Here the question is which of 13 crystals that contain hafnium gives a formation energy of -0.4223 eV/atom. A deviation of 0.1000 eV/atom is allowed. The formation energy is calculated candidate by candidate, using MACE-MPA-0 in MACE.

Each candidate's mean nearest-neighbour distance comes from an earlier calculation. The table gathers these values.

```
candidate    structure  mean nearest-neighbour distance (Å)
Zr2HfGeO8         Pmmm                               2.0347
ZrHf3CN3          I4mm                               2.2655
Zr2HfMoC2N2         Cm                               2.2314
HfTiSi2Ge2        F222                               2.6456
HfNb2V3N6         P3m1                               2.1272
Zr2HfNbO8         Pmm2                               2.0667
BaSrZrHfO6      P4/nmm                               2.2646
Sr2HfTiO6         P4/m                               2.1313
Zr3Hf         P6_3/mmc                               3.1659
ZrHf3Si2C2          Pm                               2.3059
HfBeSi        P6_3/mmc                               2.3400
ZrHfC2          P4/nmm                               2.3276
HfTi3O8           C222                               1.9616
```

For crystals that contain hafnium, earlier results link two properties. When the mean nearest-neighbour distance is larger, the formation energy is mostly higher. The search follows this trend.

Start with ZrHfC2. The calculation gives -0.9487 eV/atom. The result is below the target. A crystal with a larger mean nearest-neighbour distance is needed. HfBeSi has a mean nearest-neighbour distance of 2.3400 Å, and it gives -0.6550 eV/atom. This lies below the target. A larger mean nearest-neighbour distance should help. HfTiSi2Ge2 is taken next, with a mean nearest-neighbour distance of 2.6456 Å. The result is -0.4263 eV/atom. The value lies within the tolerance. The crystal we wanted has been found.